Which of 10 crystals that contain antimony has a mean nearest-neighbour distance of 2.7247 Å, within 0.0090 Å? We calculate the mean nearest-neighbour distance with PBE+D4 in CP2K, one candidate after another.

We start from the known mean atomic mass of the candidates, listed below.

```json
[
  {"candidate": "In2SbAs", "structure": "R3m", "mean atomic mass (u)": 106.58},
  {"candidate": "Ga3SbAs2", "structure": "P3m1", "mean atomic mass (u)": 80.13},
  {"candidate": "LaSbI2N2", "structure": "Pmm2", "mean atomic mass (u)": 90.41},
  {"candidate": "KNa2SbS4", "structure": "I-42m", "mean atomic mass (u)": 41.88},
  {"candidate": "In5SbAs4", "structure": "I-4m2", "mean atomic mass (u)": 99.55},
  {"candidate": "GaIn4Sb5", "structure": "Imm2", "mean atomic mass (u)": 113.78},
  {"candidate": "AlGaSbP", "structure": "R3m", "mean atomic mass (u)": 62.36},
  {"candidate": "GaInSb2", "structure": "P-4m2", "mean atomic mass (u)": 107.02},
  {"candidate": "SrZnSbF", "structure": "P4/nmm", "mean atomic mass (u)": 73.44},
  {"candidate": "Ga5In2Sb5P2", "structure": "Cm", "mean atomic mass (u)": 89.21}
]
```

Among crystals that contain antimony, a higher mean atomic mass mostly goes with a larger mean nearest-neighbour distance, according to earlier results. The search uses this to pick the next candidate. The first candidate is KNa2SbS4, and its mean nearest-neighbour distance comes out as 2.6226 Å. The value falls short of the target, so we move to AlGaSbP, whose mean atomic mass of 62.36 u is higher. It gives 2.4410 Å. Contrary to the rule of thumb, AlGaSbP takes the result further from the target, which shows that the mean atomic mass is not all that counts. To bring the result up, we take a crystal with a higher mean atomic mass, namely GaIn4Sb5 at 113.78 u. Its result is 2.7684 Å. Drawing a straight line through the two latest results, we expect the target at a mean atomic mass of about 106.92 u. We take GaInSb2, at 107.02 u the closest left, and obtain 2.7189 Å. The result matches the target within the tolerance, which identifies this crystal as the one sought.